The question is at which biaxial strain in the (001) plane the mean nearest-neighbour distance of InNi3Cu3Bi (Pm) reaches 2.5169 Å, within 0.0006 Å. I answered it with LDA calculations in CP2K. Only -0.5, 0, +0.5 and +1 % are available as settings for the runs, so intermediate values can't be checked directly.

At -0.5 %, the first calculation comes out at 2.5210 Å. That first value was too high, and because it came from the setting at the edge of the range, there's just one direction left to try. 0 % came next and gave 2.5183 Å. That was a step in the right direction but too small. At +1 %, further on, the result is 2.5115 Å. The results at 0 % and +1 % bracket the target. Running at +0.5 %, between the two, gives 2.5153 Å. That's where the search stops, with no setting inside the tolerance. The target, 2.5169 Å, lies between what 0 % and +0.5 % give, and those two are neighbours. 0 % is the closer of the pair at 2.5183 Å, and linear interpolation puts the crossing near +0.23 %.